Which of 10 crystals of space group P4/mmm that contain tin has a longitudinal speed of sound of 3.744 km/s, within 0.090 km/s? To answer this, the longitudinal speed of sound is computed with SevenNet-0, using SevenNet, for one candidate at a time.

For each candidate, the mean nearest-neighbour distance has already been calculated. These values are given in the table that follows.

```json
[
  {"candidate": "Mg6ZnSn", "mean nearest-neighbour distance (Å)": 3.06},
  {"candidate": "CsLaSn2O6", "mean nearest-neighbour distance (Å)": 2.24},
  {"candidate": "SnPb3Te4", "mean nearest-neighbour distance (Å)": 3.24},
  {"candidate": "BaSnSO2", "mean nearest-neighbour distance (Å)": 2.40},
  {"candidate": "Mg6CdSn", "mean nearest-neighbour distance (Å)": 3.14},
  {"candidate": "Ba2Sn3PbO9", "mean nearest-neighbour distance (Å)": 2.25},
  {"candidate": "CaSn2PbO6", "mean nearest-neighbour distance (Å)": 2.21},
  {"candidate": "Ca6GeSnO2", "mean nearest-neighbour distance (Å)": 2.59},
  {"candidate": "Ba2ZrSnO6", "mean nearest-neighbour distance (Å)": 2.27},
  {"candidate": "BaSn2PbO6", "mean nearest-neighbour distance (Å)": 2.25}
]
```

Earlier results for crystals of space group P4/mmm that contain tin show that those with a larger mean nearest-neighbour distance mostly have a lower longitudinal speed of sound. This guides the choice of candidates. The search begins with Mg6ZnSn, and the calculation gives 4.015 km/s. The value exceeds the target. The next choice is Mg6CdSn, which has a larger mean nearest-neighbour distance of 3.14 Å, and the calculation gives 3.712 km/s. This crystal meets the target of 3.744 km/s within the tolerance, and the search ends after two runs.